**Finding the share of Ba replaced by Sr at which Ba2ZrSnO6 (P4/mmm) reaches a wanted mean nearest-neighbour distance**

At which share of Ba replaced by Sr does the mean nearest-neighbour distance of Ba2ZrSnO6 (P4/mmm) reach 2.242 Å, within 0.002 Å? We answer this with r2SCAN calculations in the unnamed plane-wave code. Runs can be performed at 0, 25, 50, 75 and 100 %, but not at any intermediate setting.

The first calculation, at 75 %, yields 2.213 Å. This is too low, and one run does not show which way to go, so we try 25 %, which gives 2.230 Å. The trend is right but the step was too short, so we run at 0 % and get 2.243 Å. The target is met at 0 %, with 2.243 Å, after three runs. Between the calculated points, a value of exactly 2.242 Å corresponds to about 1.9 %.